Using PBE in GPAW, I searched for the biaxial strain in the (100) plane that brings the minimum direct gap of Si3GeO8 (C2/m) to 3.36 eV, within 0.02 eV. Runs can be done at -0.5, 0, +0.5 and +1 % and at no other setting.

The first run, at 0 %, gave 3.55 eV. The result lies above the target, but one run says nothing about the direction, so I added a run at +0.5 %. That gave 3.46 eV. A linear estimate from the last two runs points to about +1.06 %. I used +1 %, the closest available setting, and it gave 3.36 eV. Since this lies within the tolerance, no further runs were needed. The search took three runs in total.